Screening crystals of two elements for a target band gap

Problem: which of 12 crystals of two elements has a band gap of 4.28 eV, within 0.30 eV? The band gap is calculated for one candidate at a time with QSGW in VASP. All geometries come from an earlier relaxation with HSE06. The mean atomic mass of each candidate is already known and listed below.

<table>
<tr><th>candidate</th><th>structure</th><th>mean atomic mass (u)</th></tr>
<tr><td>ZnTe</td><td>P6_422</td><td>96.49</td></tr>
<tr><td>SiC</td><td>P3m1</td><td>20.05</td></tr>
<tr><td>SnO2</td><td>rutile</td><td>50.24</td></tr>
<tr><td>Ga2O3</td><td>R-3c</td><td>37.49</td></tr>
<tr><td>YN</td><td>rock salt</td><td>51.46</td></tr>
<tr><td>GeO2</td><td>I-42d</td><td>34.88</td></tr>
<tr><td>SnO2</td><td>Fd-3m</td><td>50.24</td></tr>
<tr><td>GeC</td><td>zinc blende</td><td>42.32</td></tr>
<tr><td>SiO2</td><td>I-42d</td><td>20.03</td></tr>
<tr><td>TiO2</td><td>Pnma</td><td>26.62</td></tr>
<tr><td>ZrO2</td><td>P4_2/nmc</td><td>41.07</td></tr>
<tr><td>WO3</td><td>P4/nmm</td><td>57.96</td></tr>
</table>

Earlier results for crystals of two elements show that those with a higher mean atomic mass mostly have a smaller band gap. This guides the choice of the next candidate.

To start, we take ZnTe, which gives 1.75 eV.

To bring the value up, the next candidate has a lower mean atomic mass: YN (51.46 u). It returns 1.37 eV.

Here the rule of thumb fails: YN lies further from the target, so more than mean atomic mass matters. The search proceeds. As the value falls short of the target, the next candidate should have a lower mean atomic mass. This is TiO2, at 26.62 u, which gives 5.14 eV.

From a linear estimate, the target corresponds to a mean atomic mass near 32.29 u. The closest remaining crystal is GeO2, at 34.88 u, and its result is 8.58 eV.

The value for GeO2 went the wrong way, which shows that mean atomic mass alone does not decide the outcome. We go on. To bring the value down, SnO2 (rutile) is calculated (mean atomic mass 50.24 u, higher): 4.08 eV.

This is the crystal we were looking for, so the search ends.